### Finding the strain along [010] under uniaxial stress that gives SrCa3Si8 (C222) a chosen mean nearest-neighbour distance

Using PBEsol in GPAW, we look for the strain along [010] under uniaxial stress that brings the mean nearest-neighbour distance of SrCa3Si8 (C222) to 2.531 Å, within 0.002 Å. Only the settings -3.6, -2.4, -1.2 and 0 % are available for runs.

The search begins with a run at -1.2 %, giving 2.556 Å. So far the result is too high, and we know that stretching a crystal usually moves its atoms apart. That points to -3.6 % as the next setting. It gives 2.532 Å. This meets the target of 2.531 Å within the tolerance, so no further runs are needed.